The question here is which of 11 crystals that contain germanium has a volume per atom of 23.5 Å³, within 0.5 Å³. The volume per atom is calculated for one candidate at a time with MACE-MPA-0 in MACE. For all candidates, the known mean atomic mass is given in the following table.

| candidate | structure | mean atomic mass (u) |
|---|---|---|
| ZrNbSi8Ge2 | Amm2 | 46.2 |
| HfTiGe2O8 | I-4 | 41.6 |
| LiPd2Ge | Heusler | 73.1 |
| Si6Ge3SnC4 | R3m | 39.5 |
| Si2GeN4 | P2_1/m | 26.4 |
| Si2Ge2SnC | P3m1 | 55.4 |
| Zr2SiGeO8 | I-4m2 | 34.3 |
| CaAl2Ge2 | P-3m1 | 47.9 |
| Zn2Cu4GeSnSe8 | Amm2 | 75.5 |
| Lu2GeTe | I-42d | 137.5 |
| Ge2N2O | C2/m | 37.9 |

For crystals that contain germanium, earlier results indicate that a higher mean atomic mass usually comes with a larger volume per atom. The search uses this as a guide.

1. With LiPd2Ge as the first candidate, the result is 14.2 Å³.
2. Since the value is too low, a crystal with a higher mean atomic mass is chosen next. This is Lu2GeTe, with 137.5 u, and it gives 35.5 Å³.
3. With the value too high, Zn2Cu4GeSnSe8 follows, having a lower mean atomic mass of 75.5 u. It gives 23.3 Å³.

Since the result is close enough to the target of 23.5 Å³, this is the crystal sought, found after three runs.